Calculations with PBEsol in Quantum ESPRESSO 7.5 serve to determine the biaxial strain in the (111) plane at which BP (zinc blende) reaches a minimum direct gap of 2.845 eV, within 0.040 eV. Calculations can be carried out only at the following settings: -4.5, -3, -1.5 and 0 %.

The search starts at -1.5 %, which gives 3.137 eV.

This is too high, and one run does not show which way to go, so a second run is made at -3 %. It gives 2.845 eV. The search is complete, since this value is within the tolerance.